Candidates: 14 crystals that contain barium. Wanted: a formation energy of -2.8095 eV/atom, allowing 0.1000 eV/atom. Each is calculated in turn with PBE in GPAW. Previously calculated volume per atom per candidate:

```json
[
  {"candidate": "BaSeS (Cc)", "volume per atom (Å³)": 32.2},
  {"candidate": "Ba3CdP2O (P4/mmm)", "volume per atom (Å³)": 33.0},
  {"candidate": "BaIn4Si3 (P4/mmm)", "volume per atom (Å³)": 26.2},
  {"candidate": "BaS (NiAs type)", "volume per atom (Å³)": 33.7},
  {"candidate": "BaCaYNbO6 (F-43m)", "volume per atom (Å³)": 14.9},
  {"candidate": "Ba2ZrTiO6 (Pmm2)", "volume per atom (Å³)": 14.3},
  {"candidate": "BaZn2 (Imma)", "volume per atom (Å³)": 28.5},
  {"candidate": "Ba3ZrTiSnO9 (Amm2)", "volume per atom (Å³)": 14.2},
  {"candidate": "Ba2Sn (Pnma)", "volume per atom (Å³)": 44.8},
  {"candidate": "Ba3ZrTi2O9 (Pmm2)", "volume per atom (Å³)": 14.0},
  {"candidate": "BaCu (P6_3/mmc)", "volume per atom (Å³)": 36.4},
  {"candidate": "BaSr2Sn3O9 (P4/mmm)", "volume per atom (Å³)": 14.0},
  {"candidate": "BaSrHf2O6 (Cmmm)", "volume per atom (Å³)": 14.6},
  {"candidate": "Ba2Ta2O7 (Fd-3m)", "volume per atom (Å³)": 15.1}
]
```

Past results for crystals that contain barium: where the volume per atom is larger, the formation energy is mostly higher too. Choosing candidates on that basis.

Began with Ba2ZrTiO6 and got -3.1708 eV/atom.

The value is too low, so the next pick has a larger volume per atom. Ba2Ta2O7, with 15.1 Å³, gives -2.8435 eV/atom.

Match found: this is the crystal that was looked for. Search closed.